Here is the question. At which biaxial strain in the (0001) plane does the mean nearest-neighbour distance of V3Sb2 (R-3m) reach 2.674 Å, within 0.002 Å? We answer it with PBE calculations in VASP. The catch is that runs exist for -2, -1, 0, +1 and +2 % and for nothing in between.

The first run is at -1 %. It gives 2.653 Å. Right now we are too low. From physics, stretching a crystal usually moves its atoms apart. So the next run should use 0 %. That run gives 2.664 Å. From a straight line through the last two runs, the target sits at roughly +0.9 %. Running at +1 %, the closest option, gives 2.673 Å. That is close enough to the target. The search took three runs.

This table puts every run from the text in one place. It keeps the order in which they ran.

| strain (%) | mean nearest-neighbour distance (Å) |
|---|---|
| -1 | 2.653 |
| 0 | 2.664 |
| 1 | 2.673 |